For CeN (rock salt), the biaxial strain in the (111) plane is varied until the Fermi velocity is within 0.010 ×10⁵ m/s of 1.749 ×10⁵ m/s. All runs use PBEsol+D3(BJ)+SOC in GPAW 26.7.0. Input structures: relaxed with r2SCAN. The permitted settings are -1, -0.5, 0, +0.5 and +1 %. No other values can be requested.

The first run, at 0 %, gives 1.804 ×10⁵ m/s. This is too high. A single run does not show which direction lowers the value, so a second run is made at -0.5 %. It gives 1.863 ×10⁵ m/s.

Fitting a straight line to the last two results puts the target near +0.47 %. The run at +0.5 %, the closest available setting, gives 1.744 ×10⁵ m/s. This value meets the target within the tolerance, and the search is finished after three runs.